Using PBE in VASP, we searched for the pressure at which the volume per atom of GaCuAg5Sn (Pmm2) equalled 16.5 Å³ within 0.1 Å³. Runs could be carried out only at 0, 2.5, 5 and 7.5 GPa, so the search was restricted to these settings.

A first run was made at 0 GPa. It gave 17.7 Å³. At this stage the value was too high. It is known that pressure lowers the volume per atom. The search therefore continued with 5 GPa, and the result was 16.8 Å³. According to a straight line through the two latest points, the target lay near 6.7 GPa. A run at 7.5 GPa, as close to this as possible, gave 16.5 Å³. The value was within the tolerance of the target, which ended the search.